**Selecting one of the crystals that contain cadmium by its formation energy**

This memo covers a search through 10 crystals that contain cadmium for a formation energy of -1.553 eV/atom, with a tolerance of 0.040 eV/atom. I run LDA calculations in CP2K on one candidate at a time. I collected the mean nearest-neighbour distance of the candidates from earlier calculations in the following table.

| candidate | structure | mean nearest-neighbour distance (Å) |
|---|---|---|
| Cd4Te3S | Cm | 2.66 |
| Cd4Te3Se | P-4m2 | 2.73 |
| CdSnS2 | P4/mmm | 2.76 |
| Zn3CdSe4 | P-4m2 | 2.45 |
| ZnCd3Te4 | Cm | 2.70 |
| Cd2SeS | P3m1 | 2.54 |
| Cd5TeS4 | I4/m | 2.63 |
| CdS | WC type | 2.72 |
| Cs2CdSeSO6 | R3m | 1.96 |
| CdBiClO2 | P2_1/m | 2.24 |

My choice follows a trend from earlier results for crystals that contain cadmium: a larger mean nearest-neighbour distance mostly means a higher formation energy. The first candidate is Cd2SeS, with a formation energy of -0.592 eV/atom. That is too high, so the next candidate should have a smaller mean nearest-neighbour distance. I chose Cs2CdSeSO6, whose mean nearest-neighbour distance is 1.96 Å. It gives -1.579 eV/atom. That matches the target of -1.553 eV/atom, and the search ends after two runs.